At which biaxial strain in the (111) plane does MnSi (P2_13) attain a density of 5.82 g/cm³, within a tolerance of 0.01 g/cm³? Calculations with PBE in VASP are used to answer this. The set of admissible settings is restricted to 0, +1, +2 and +3 %.

A first calculation is carried out at 0 %. It gives 5.98 g/cm³.

With the value too high, the relation that stretching a crystal usually lowers its density determines the side on which to continue. The run at +2 % returns 5.82 g/cm³.

As this lies within the tolerance, the search terminates here.